A search among cadmium-doped crystals for a chosen substitution energy

We search 13 cadmium-doped crystals for a crystal whose substitution energy is 4.4 eV to within 0.3 eV. Each candidate is calculated separately with PBEsol, using the unnamed code.

The change in volume per atom of each candidate is known from earlier calculations and is listed in the table below.

| candidate | crystal structure | defect | change in volume (%) |
|---|---|---|---|
| CuBC4N4 | P-43m | Cd-doped, cell of 40 atoms | 4.008 |
| La2O3 | P-3m1 | Cd-doped, cell of 45 atoms | -0.143 |
| Sc6In2O | Fm-3m | Cd-doped, cell of 36 atoms | -0.143 |
| SiO2 | P3_221 | Cd-doped, cell of 54 atoms | 2.593 |
| NaIn2TlC2 | P-6m2 | Cd-doped, cell of 24 atoms | -0.241 |
| MgSe | zinc blende | Cd-doped, cell of 54 atoms | 0.260 |
| TaC | rock salt | Cd-doped, cell of 54 atoms | 0.693 |
| MnB2 | P6/mmm | Cd-doped, cell of 24 atoms | 6.465 |
| Al3In5As4P4 | Cm | Cd-doped, cell of 32 atoms | -0.412 |
| MgGaInO4 | R3m | Cd-doped, cell of 28 atoms | 0.613 |
| Zn3Hg2Se5 | R3m | Cd-doped, cell of 30 atoms | 1.550 |
| AlGa3As2P2 | Cm | Cd-doped, cell of 32 atoms | 1.106 |
| In | I4/mmm | Cd-doped, cell of 27 atoms | -0.466 |

Earlier results for cadmium-doped crystals show that those with a larger change in volume per atom mostly have a higher substitution energy, and we use this to guide the choice.

1. The first candidate is Cd-doped In, and its substitution energy comes out as 0.1 eV.
2. The result is too low. Going to a larger change in volume per atom leads us to Cd-doped SiO2 (change in volume per atom 2.593 %), with a result of 10.8 eV.
3. We next take Cd-doped TaC, whose change in volume per atom of 0.693 % is closest to the linear estimate of 0.763 % from the last two results. It gives 5.4 eV.
4. From a straight line through the two most recent results, the target corresponds to a change in volume per atom of about 0.341 %. The closest remaining crystal is Cd-doped MgSe (0.260 %), with a result of 1.3 eV.
5. A linear estimate from the last two results places the target near a change in volume per atom of 0.587 %. The nearest remaining candidate is Cd-doped MgGaInO4 (0.613 %), which yields 3.0 eV.

After five runs, we stop the search without having found the crystal we were looking for. The rule we followed, together with the values obtained so far, places the wanted change in volume per atom between 0.613 % and 0.693 %. No candidate left on the list lies in that interval. The nearest value we obtained was 5.4 eV, for Cd-doped TaC.